The question is which biaxial strain in the (100) plane brings the density of FeB4 (Pnnm) to 4.80 g/cm³, within 0.01 g/cm³. It is answered with PBEsol in VASP. The data set covers -2.4, -1.6, -0.8 and 0 % and no other settings.

At 0 %, the first run gives 4.68 g/cm³. The last value was too low. It is known that stretching a crystal usually lowers its density. The next run therefore uses -1.6 %, and the result is 4.76 g/cm³.

Drawing a straight line through the last two results puts the target near -2.40 %. The closest setting we can use is -2.4 %. The result is 4.80 g/cm³. The target is met within the tolerance. The search ends after three runs.